Calculations with LAK in VASP are used to find the biaxial strain in the (001) plane that brings the minimum direct gap of TlPbI3 (Cmcm) to 2.52 eV within 0.01 eV. The geometries were taken from an earlier relaxation with r2SCAN. Only the following settings can be evaluated: 0, +1.2, +2.4 and +3.6 %.

The search begins at 0 %, which gives 2.66 eV.

With the first run at the limit of the range giving too high a value, the remaining settings all lie on one side of it. Of these, +2.4 % is taken next. The result is 2.57 eV.

From a straight line through the previous two points, the target should be reached at roughly +3.7 %. The next run, at +3.6 %, gives 2.52 eV.

The result is close enough to the target, and the search stops after three runs.